Which share of Ca replaced by Zr brings CaAl2 (cubic Laves) to the target distance to the site's neighbours?

Using SevenNet-0 in SevenNet, we look for the share of Ca replaced by Zr at which CaAl2 (cubic Laves) has a distance to the site's neighbours of 3.273 Å, give or take 0.004 Å. We can only run the calculation at 0, 6.25, 12.5 and 25 %.

We start at 25 %, which gives 3.263 Å. A first run at the outermost setting gave a value that was too low. The only way to go from there is toward the other end, so we tried 6.25 % next and got 3.287 Å. From a straight line through the two latest points, the target should lie near 17.2 %. At 12.5 %, the nearest available setting, we get 3.281 Å. No available setting meets the target. The neighbouring settings 12.5 % and 25 % bracket 3.273 Å, yet both miss the tolerance. Of the two, 12.5 % comes closest at 3.281 Å, and linear interpolation puts the target at about 18.1 %.